The question here is which biaxial strain in the (001) plane brings the in-plane stress of AlMo3 (Pm-3n) to 9.16 GPa, with a tolerance of 1.00 GPa. The runs were done with PBEsol in GPAW. Runs are possible only at the following settings: -2.4, -1.2, +1.2 and +2.4 %.

Starting at +1.2 %, we get 5.84 GPa.

Our value is too low. It is known that more stretching needs more tensile stress. Following that, we try +2.4 % and obtain 11.02 GPa. The search stops without a setting that hits 9.16 GPa within the tolerance. The results for the neighbouring settings +1.2 % and +2.4 % bracket the target, and +2.4 % is the closer of the two, at 11.02 GPa. A linear estimate places the target at roughly +2.0 %.